It is asked at which pressure the band gap of ScZn2Se3F (P-6m2) reaches 1.01 eV, within 0.01 eV. The question is answered by calculations with rev-vdW-DF2 in CP2K 2026.2. The settings open to calculation are restricted to 0, 2, 4 and 8 GPa.

A first calculation is made at 0 GPa, giving 0.90 eV. A value that is too low was obtained in the first run, which used the end point of the range of settings. The remaining settings all lie on one side of it, and 2 GPa is taken next. It gives 0.94 eV. From a straight line through the two most recent results, the target is expected at about 5.5 GPa. At 4 GPa, the closest setting available, 0.96 eV is obtained. A straight line drawn through the last two points meets the target at about 9.0 GPa. The next run is carried out at the nearest available setting, 8 GPa, with the result 1.01 eV. With this result the target of 1.01 eV is reached within the tolerance, and the search is ended.